The task is to find the strain along [010] under uniaxial stress at which NbVN2 (Pmm2) has a volume per atom of 9.578 Å³. A deviation of 0.004 Å³ is allowed. Each run is a calculation with PBEsol, done in VASP 6.6.1. A calculation is possible at 0, +0.5, +1 and +1.5 %, but at no other setting.

We start at 0 %. The result is 9.549 Å³. We have a value that is too low. It is known that stretching a crystal usually gives it more volume. This points to +1 % as the next setting. That run gives 9.607 Å³.

A linear estimate from the last two runs gives about +0.50 %. The nearest available setting is +0.5 %. There we get 9.578 Å³. The result lies within the tolerance. We are done after three runs.